## A target lattice parameter c among crystals of space group I-42m

One at a time, 11 crystals of space group I-42m are calculated with SOGGA in VASP 6.6.1 until one shows a lattice parameter c of 12.513 Å, within 0.060 Å. The following table gives the known mean atomic mass of each candidate.

```
candidate   mean atomic mass (u)
Cu2HgPbTe4                 130.7
CdCu2SnTe4                 108.6
Li2HgPbTe4                 116.5
CoCu2GeSe4                  71.8
Cu2HgSnS4                   71.8
CdCu2SnSe4                  84.3
Mg2AlCuSe4                  56.9
Cu2HgSnSe4                  95.3
Mg2GaAgSe4                  67.8
CaCu2GeSe4                  69.5
ZnCu2GeSe4                  72.6
```

Since earlier results for crystals of space group I-42m show a higher mean atomic mass mostly going with a larger lattice parameter c, the candidates are chosen accordingly. To begin with, CdCu2SnTe4 is calculated and yields 12.218 Å. The value falls short, so the choice falls on a higher mean atomic mass: Li2HgPbTe4 (116.5 u) yields 12.481 Å. Since this is within the tolerance of the target value, this crystal is the one that was looked for, found after two runs.